## Dependence of the density of Zr2HfTiO8 (C222) on biaxial strain in the (001) plane

At which biaxial strain in the (001) plane does the density of Zr2HfTiO8 (C222) equal 5.49 g/cm³, within 0.01 g/cm³? PET-OMat-S calculations in UPET are used to answer this. Runs are available at -3, -2, -1 and 0 % and at no intermediate or further settings.

At 0 %, the first calculation gives 5.40 g/cm³.

Because stretching a crystal usually lowers its density, a value that is too low indicates which side to search. The next setting was -1 %, and the result was 5.44 g/cm³.

The straight line through the two most recent results crosses the target at about -2.2 %. At -2 %, the nearest setting available, the result is 5.49 g/cm³.

This meets the target within the tolerance. The search stops here, with three runs made in total.